What biaxial strain in the (0001) plane gives SnSeS (P-3m1) the band gap we want?

The question here is which biaxial strain in the (0001) plane brings the band gap of SnSeS (P-3m1) to 0.615 eV, within 0.006 eV. We answer it with PBE+D3(BJ) calculations in the unnamed plane-wave code. Runs are possible at 0, +0.5, +1 and +1.5 %, and at no other settings.

The first run, at 0 %, gives 0.735 eV. The opening run sat at one end of the range of settings, and its value was too high. With only one direction left to explore, we move to +1 %, which produces 0.658 eV. Drawing a straight line through the last two results puts the target near +1.56 %. We take +1.5 %, the closest setting on offer, and get 0.613 eV. That is close enough, and the search ends.

The following table gathers the runs from start to finish, in the order they were made.

<table>
<tr><th>strain (%)</th><th>band gap (eV)</th></tr>
<tr><td>0</td><td>0.735</td></tr>
<tr><td>1</td><td>0.658</td></tr>
<tr><td>1.5</td><td>0.613</td></tr>
</table>